Which of 10 crystals of space group P4/mmm that contain platinum has a Fermi velocity of 6.0 ×10⁵ m/s, within 0.2 ×10⁵ m/s? We calculate the Fermi velocity candidate by candidate with PBEsol in VASP. We take the volume per atom of each candidate from earlier calculations and collect it in the table below.

```
candidate  volume per atom (Å³)
Mn2CoPt                    12.9
NiPt2Sn                    15.0
Nb2PtRu                    15.7
AgPt                       15.7
PtWMo2                     15.2
InAgPt2                    16.3
Cu2PtRh                    12.9
LuGa2Pt                    17.3
Fe2PtRu                    12.7
Ga2PdPt                    14.6
```

Among crystals of space group P4/mmm that contain platinum, a larger volume per atom mostly goes with a higher Fermi velocity, according to earlier results. We use this to pick the next candidate.

The search opens with LuGa2Pt. Its Fermi velocity is 7.4 ×10⁵ m/s. Since the result is too high, we go to a smaller volume per atom: InAgPt2, at 16.3 Å³, gives 5.9 ×10⁵ m/s. This crystal is the one the search looks for, and the search ends after two runs.